This section records a search among 11 crystals that contain copper for one with a density of 4.4 g/cm³, with a tolerance of 0.3 g/cm³. Candidates are calculated one after another with PBEsol using Quantum ESPRESSO.

Known values of mean atomic mass for the candidates are as follows.

```
candidate,mean atomic mass (u)
Al2Cu (Cmcm),39.2
Nb2CoCuSn2 (P3m1),91.0
CuAuPdSn2 (P3m1),120.9
Co3Ni3Cu2 (P-4m2),60.0
Na2LiCuS2 (P-6m2),30.1
Ti2CuPt (P4mm),88.6
CuRh2O4 (spinel),47.6
Mn3Zn4Cu (Cmmm),61.2
Al8Cu3Pt (C222),50.1
Cu6RhIr (P-6m2),84.6
Al4CuRh (Cmmm),45.7
```

For crystals that contain copper, previous results indicate that the mean atomic mass and the density tend to rise together, a higher mean atomic mass mostly accompanying a higher density. The next candidate is chosen with this in mind. The first candidate is Nb2CoCuSn2, with a density of 9.2 g/cm³. Too high, so the search moves to a lower mean atomic mass. Al4CuRh, at 45.7 u, yields 4.7 g/cm³. Being within the tolerance, this crystal satisfies the search, and no further candidates are examined.